MoSi2 (I4/mmm): the pressure that gives a volume per atom of 12.957 Å³ within 0.020 Å³ is sought. Each run uses LDA in ABINIT 10.8.3. The grid of settings is fixed at 0, 1.5, 3, 4.5 and 6 GPa, so every run has to use one of these.

The first calculation, at 0 GPa, returns 13.049 Å³. As pressure lowers the volume per atom, a value that is too high calls for a step toward 3 GPa. That run gives 12.880 Å³.

The last two runs put the target at about 1.6 GPa on a straight line. The closest setting, 1.5 GPa, gives 12.963 Å³. Close enough to the target of 12.957 Å³. Search finished.